A scan over the share of Rh replaced by Au to reach a wanted bulk modulus for ScRh (CsCl type)

For ScRh (CsCl type), we look for the share of Rh replaced by Au at which the bulk modulus comes to 122.49 GPa within 2.00 GPa. All runs use PBEsol and are done in VASP. Runs can be done at 0, 33.3, 66.7 and 100 %, but not at any setting in between or beyond.

We start at 33.3 % and get 138.23 GPa. We are above the target, and with only one run we cannot say which way to go. Trying 100 % gives 117.23 GPa. With the target somewhere between the results at 33.3 % and 100 %, the next choice is 66.7 %. That gives 125.88 GPa. No setting hits the target. The target of 122.49 GPa lies between the results for 66.7 % and 100 %, which are neighbouring settings, but neither is close enough. The nearest is 66.7 % with 125.88 GPa. A straight line between the two results reaches the target at about 80 %.